The goal was to identify which of 13 crystals of three elements has an elastic constant C11 of 263.3 GPa to within 20.0 GPa. For this purpose, the elastic constant C11 was calculated with PBEsol in the unnamed code, one candidate after another.

The candidates and their mean nearest-neighbour distance, taken from earlier calculations, are summarised in the following table.

| candidate | mean nearest-neighbour distance (Å) |
|---|---|
| Hf2PC (P-3m1) | 2.392 |
| Zr2PC (P-3m1) | 2.419 |
| Cu2AgPt (P4mm) | 2.540 |
| MgCdTe2 (I-42d) | 2.792 |
| Cd5Te4Se (R3m) | 2.755 |
| Au2PdPt (P-6m2) | 2.787 |
| Ti3Nb2N5 (R-3m) | 2.127 |
| HfTiN2 (R3m) | 2.012 |
| MgCu4P2 (P4_2/mnm) | 2.339 |
| TiMo2B6 (R-3m) | 1.941 |
| La2CuAg (P4/mmm) | 3.130 |
| Ga2InAs3 (I-4m2) | 2.490 |
| SrMgF4 (P4/mmm) | 2.271 |

For crystals of three elements, a larger mean nearest-neighbour distance has mostly been found alongside a lower elastic constant C11 in earlier results, which informed the order in which candidates were examined.

We began with HfTiN2, for which the calculation yields 324.8 GPa.

As the value lies above the target, the search continued with Ti3Nb2N5, which has a larger mean nearest-neighbour distance of 2.127 Å and gives 529.3 GPa.

Against the rule of thumb, Ti3Nb2N5 yields a value further from the target, so the mean nearest-neighbour distance alone cannot account for the trend. We continued with the candidates still left. As the value lies above the target, the search continued with Cu2AgPt, which has a larger mean nearest-neighbour distance of 2.540 Å and gives 250.1 GPa.

For Cu2AgPt, we obtain 250.1 GPa, which meets the target, so no further candidates were calculated beyond the three runs already made.